Among 15 crystals that contain germanium, one with a minimum direct gap of 0.507 eV, within 0.100 eV, is to be found. Candidates are calculated one at a time with optB88-vdW in CP2K.

The candidates and their volume per atom, taken from earlier calculations:

```
candidate    structure  volume per atom (Å³)
Sc2Ge2Te5           Cm                 30.00
GeBi2Te4           R3m                 34.76
Hf3GeO8           P2/m                 11.84
ZrTiGe2O6          R3m                 13.45
Sc2GeTe2Se2       Imm2                 27.10
HfSiGe3SnN8         Pm                 13.64
CsGeI2Br          Pmmm                 40.06
SiGe3SnPbN8         Pm                 13.81
ZrHfGe2O8         Pmmm                 11.43
CdGeP2           I-42d                 23.50
ZnGeO2            C2/m                 12.45
Hf3GeO8           Immm                 11.84
Ge3SnSe2S2        Imm2                 24.19
TiGeO3            P4mm                 12.95
GeSnSb2Te5         R3m                 34.00
```

Earlier results for crystals that contain germanium show that those with a larger volume per atom mostly have a smaller minimum direct gap. This was used to guide the choice. The first candidate is ZrHfGe2O8, with a minimum direct gap of 0.935 eV. The result is too high, so a crystal with a larger volume per atom is taken next: SiGe3SnPbN8, with 13.81 Å³. It gives 0.735 eV. Too high. Next comes CdGeP2, whose volume per atom is larger (23.50 Å³). Result: 0.476 eV. The crystal sought has been found.